Exercise: search 11 crystals with the zinc-blende structure for a band gap of 1.224 eV. The tolerance is 0.090 eV. We calculate one candidate at a time with LDA in PySCF. The crystal structures were relaxed beforehand with PBEsol. The table below gives the known mean atomic mass of every candidate.

| candidate | mean atomic mass (u) |
|---|---|
| GaSb | 95.7 |
| TaN | 97.5 |
| GePb | 139.9 |
| CdTe | 120.0 |
| AlP | 29.0 |
| InN | 64.4 |
| AlN | 20.5 |
| MgSe | 51.6 |
| InAs | 94.9 |
| AlAs | 51.0 |
| SiGe | 50.4 |

For crystals with the zinc-blende structure, earlier results link the mean atomic mass to the band gap. A higher mean atomic mass mostly comes with a smaller band gap. The search follows this trend. The first candidate is GePb. Its band gap comes out as 0.000 eV. This is too low. So we choose a crystal with a lower mean atomic mass: TaN, with 97.5 u. It gives 0.000 eV. The result falls short of the target. The next candidate should have a lower mean atomic mass. We take MgSe, whose mean atomic mass is 51.6 u, and obtain 2.289 eV. A straight line through the last two results puts the target at a mean atomic mass of about 73.0 u. Of the remaining crystals, InN comes nearest, with 64.4 u. It gives 0.000 eV. The results so far, together with the rule that guided the search, place the wanted crystal at a mean atomic mass between 51.6 u and 64.4 u. None of the untried candidates has a mean atomic mass in that range. The closest result was that of MgSe, at 2.289 eV. The search therefore ends here without a match.